We want the lattice thermal conductivity at 300 K of BN (zinc blende) to come to 755 W/(m K), give or take 20 W/(m K), and we look for the biaxial strain in the (110) plane that does this. Each run is a PBEsol calculation in VASP. We can only run the calculation at the following settings: 0, +1, +2 and +3 %.

At 0 %, the starting point, the result is 900 W/(m K). The first run used a setting at one end of the range, and its value came out too high. That leaves only settings on one side, so the next run uses +2 %, which gives 696 W/(m K). A linear estimate from the last two runs puts the target near +1.4 %. We run at +1 %, the closest available setting, and get 788 W/(m K). Neither +1 % nor +2 % comes within the tolerance, although the target of 755 W/(m K) lies between their results. The closest is +1 %, with 788 W/(m K). A straight line between the two results reaches 755 W/(m K) at about +1.4 %.